The aim is an in-plane stress of −6.013 GPa for OsMo3 (Pm-3n), within 1.000 GPa, by changing the biaxial strain in the (001) plane. Each setting was calculated with PET-OMat-S, using UPET 0.3.1. One thing to be aware of is that the setting cannot be varied freely. Runs are possible at -2.4, -1.2, +1.2 and +2.4 % and at no other values.

Starting at −2.4 %, the value is −13.798 GPa. The current result is too low, and more stretching needs more tensile stress. Putting those two together, the next setting to try was +1.2 %. It gave 5.592 GPa.

If the value changed linearly, the target would be reached near −1.0 %. So the next run is at −1.2 %, the nearest setting available, giving −6.452 GPa. That is close enough to −6.013 GPa, so no further runs were needed.

So you can follow the steps, I have put all the runs in a table in the order they were made.

| strain (%) | in-plane stress (GPa) |
|---|---|
| −2.4 | −13.798 |
| 1.2 | 5.592 |
| −1.2 | −6.452 |